We want to find the pressure at which Be (hcp) has a longitudinal speed of sound of 13.487 km/s, give or take 0.020 km/s. The runs use PBEsol in VASP 6.6.1. You can choose from 0, 1.5, 3, 4.5 and 6 GPa. Other settings cannot be run.

The first run, at 0 GPa, gives 13.269 km/s. With the first run at the end of the range already too low, every remaining candidate lies on one side. The workflow picks 3 GPa and obtains 13.480 km/s. The result falls within the tolerance, which completes the search.